Using r2SCAN+D3(BJ) in the unnamed plane-wave code, we searched for the strain along [010] under uniaxial stress that brings the minimum direct gap of Zr3HfSe12 (Cm) to 0.759 eV, with a tolerance of 0.020 eV. Only the settings -3, -1.5, 0, +1.5 and +3 % were available for runs, and no values between them have been computed.

The search opened with a run at 0 %, which gave 0.886 eV.

The result lay too high. To learn which way to move, we ran a second calculation at -3 %, giving 0.600 eV.

Following a straight line through the previous two results, we expected to meet the target at about -1.3 %. The closest available setting, -1.5 %, gave 0.747 eV.

This lies within the tolerance, so the search ended here after three runs.